## Searching among crystals that contain selenium for a target minimum direct gap

We search 11 crystals that contain selenium for one whose minimum direct gap equals 0.483 eV within 0.030 eV. Each candidate requires a calculation with revPBE+D3(BJ), carried out in CP2K. The crystal structures had been relaxed with PBE+D3(BJ) before these calculations. Each candidate's mean atomic mass is available beforehand and is shown in the table.

| candidate | mean atomic mass (u) |
|---|---|
| GeAsSe (Pnna) | 76 |
| Ga2SeS (R3m) | 63 |
| In2TeSe (Cm) | 109 |
| P2Se3 (P2_1/c) | 60 |
| Ga7InSe7S (P3m1) | 74 |
| Ga3In3Te2Se4 (Cm) | 94 |
| BiSbSe3 (C2/m) | 114 |
| GaIn3Se4 (Cm) | 91 |
| In6Se5S (Cm) | 93 |
| GaIn3Se4 (Pm) | 91 |
| Ga4TeSe3 (P3m1) | 80 |

The choice is guided by earlier results for crystals that contain selenium, which show that those with a higher mean atomic mass mostly have a smaller minimum direct gap.

The search opens with In2TeSe. Its minimum direct gap is 0.279 eV. The result falls short of the target. The next candidate therefore has a lower mean atomic mass: Ga3In3Te2Se4 (94 u), which gives 0.448 eV. The value is below the target, which points to a lower mean atomic mass. Accordingly, In6Se5S (mean atomic mass 93 u) is calculated and gives 0.425 eV. Against expectation, the result for In6Se5S is further from the target than before. Other factors besides the mean atomic mass must play a role. We continue. Since the value lies below the target, GaIn3Se4 (Cm) follows, with its lower mean atomic mass of 91 u. It yields 0.383 eV. The result for GaIn3Se4 (Cm) moved away from the target, against the rule of thumb, so the mean atomic mass is not all that counts. The search continues. Since the value lies below the target, Ga4TeSe3 follows, with its lower mean atomic mass of 80 u. It yields 0.498 eV. This agrees with the target of 0.483 eV within the tolerance, which identifies the crystal sought after five runs.